Among 12 crystals of the CsCl type, I looked for an effective hole mass of 0.6 mₑ to within 0.1 mₑ, calculating one candidate at a time with r2SCAN in VASP 6.6.1. Here is the band gap of each candidate, as found in earlier calculations.

```
candidate  band gap (eV)
CsI                  4.5
CsAu                 1.3
BaSe                 1.7
TlCl                 2.5
SrO                  3.2
KI                   4.0
RbI                  4.1
TlF                  1.7
CaSe                 1.2
InI                  1.2
SrSe                 1.8
KBr                  4.8
```

For crystals of the CsCl type, earlier results show a clear tendency: a larger band gap mostly comes with a larger effective hole mass. I let this guide the choice.

I started with CaSe, which gives 0.3 mₑ.

Falling short of the target, I turned to a crystal with a larger band gap, TlCl at 2.5 eV. It gives 0.4 mₑ.

Since the value is too low, I chose SrO, with a band gap of 3.2 eV, which is larger. The result is 0.8 mₑ.

So the trail goes cold. The rule behind my search, read together with the values already in hand, points to a band gap somewhere from 2.5 eV to 3.2 eV. None of the untried crystals has one there. Of everything I computed, TlCl came nearest, with 0.4 mₑ.